Our question: which of 8 crystals that contain phosphorus has an effective electron mass of 0.27 mₑ, within 0.02 mₑ? We calculate the effective electron mass for one candidate at a time, with TPSS in VASP. Before these calculations, each structure was relaxed with r2SCAN.

The table below lists the minimum direct gap for each candidate. These values come from earlier calculations.

```
candidate           minimum direct gap (eV)
Sc3Al3Ga2P8 (Cmm2)                      1.0
MgSiP2O8 (Amm2)                         3.9
Li14P2N6O3 (P-3)                        4.1
Y2CdP2Br2 (R3m)                         0.6
Ga5As4P (R3m)                           0.8
K4ZnP2 (C222_1)                         1.4
Y2MgP2Br2 (R3m)                         1.4
KNiPS4 (P4_2/mnm)                       1.0
```

We can use a trend seen in crystals that contain phosphorus. Those with a larger minimum direct gap mostly have a larger effective electron mass.

Candidate one is Y2CdP2Br2, with a result of 0.23 mₑ. To bring the value up, the next candidate has a larger minimum direct gap: Ga5As4P (0.8 eV). The result is 0.05 mₑ. Against expectation, Ga5As4P moved us away from the target. The minimum direct gap does not settle everything. We continue the search. With the result below the target, the search moved to K4ZnP2, whose minimum direct gap is larger at 1.4 eV, and obtained 0.26 mₑ. So this is the crystal that matches the target of 0.27 mₑ. The search ends.